The aim is to find, among 10 crystals that contain iron, one with a density of states near the Fermi level of 0.819 states/eV per atom (tolerance 0.030 states/eV per atom). Candidates are calculated one by one using AM05 in Quantum ESPRESSO 7.5. The crystal structures had been relaxed beforehand with PBEsol, not with the method used for these calculations.

The mean atomic mass of each candidate is already known and is listed below.

```
candidate           mean atomic mass (u)
FePt3 (Cu3Au type)                 160.3
FePtB2 (Amm2)                       68.1
Fe2CoCuB4 (Imm2)                    34.7
Fe4Te3Se (P-6m2)                    85.6
AlFe6Ge2 (P-62m)                    56.4
Fe2Pd (P-6m2)                       72.7
FeHSe2 (Cmcm)                       53.7
FeCo (Cmmm)                         57.4
FeNiB2 (Amm2)                       34.0
FeNiPd2 (P2/m)                      81.8
```

Earlier work on crystals that contain iron suggests that their mean atomic masses and densities of states near the Fermi level mostly rise together, a higher mean atomic mass going with a higher density of states near the Fermi level. That guided the selection here.

Starting with Fe2Pd, the calculated density of states near the Fermi level is 1.620 states/eV per atom.

As the result exceeds the target, the next candidate has a lower mean atomic mass. FeNiB2 (34.0 u) yields 0.471 states/eV per atom.

On a linear estimate the target corresponds to a mean atomic mass of about 45.7 u. Among those left, FeHSe2 lies closest with 53.7 u. Its result is 0.728 states/eV per atom.

Taking the last two results as points on a straight line places the target at a mean atomic mass near 60.7 u. With 57.4 u, FeCo is the nearest remaining candidate. It gives 0.876 states/eV per atom.

The value is above the target, so AlFe6Ge2 is chosen for its lower mean atomic mass of 56.4 u. Its result is 0.818 states/eV per atom.

This crystal is therefore the one sought, and the search ends here.